# Adjustment of the density of Hf2WMoN4 (C2/m) by strain along [010] under uniaxial stress

The aim is to determine the strain along [010] under uniaxial stress for which Hf2WMoN4 (C2/m) attains a density of 12.99 g/cm³, within a tolerance of 0.01 g/cm³. The calculations are carried out in UPET with PET-OMat-S. Calculations are available only at the following settings: -1.2, 0, +1.2 and +2.4 %.

The first run, at 0 %, gives 13.07 g/cm³. So far the result is too high. It is known that stretching a crystal usually lowers its density. The search therefore moves to +2.4 %, which yields 12.91 g/cm³. A linear estimate based on the last two results places the target near +1.2 %. The closest setting that can be used is +1.2 %, and it yields 12.99 g/cm³. The deviation from the target is within the tolerance, and the search stops here.